The minimum direct gap of GaInCu2O4 (P-6m2) should come to 3.38 eV (tolerance 0.01 eV). The strain along [0001] under uniaxial stress is varied, and each setting is calculated with PBE0 in the unnamed plane-wave code. Geometries come from an earlier relaxation with PBE. Runs can be done only at -0.75, 0, +0.75 and +1.5 %.

First run at 0 %: 3.42 eV. With the value above target, the next run goes to −0.75 % to see the trend. It gives 3.47 eV. The last two runs, joined by a straight line, put the target near +0.60 %. Next is +0.75 %, the nearest available, with 3.37 eV. This meets the target of 3.38 eV. Search ends.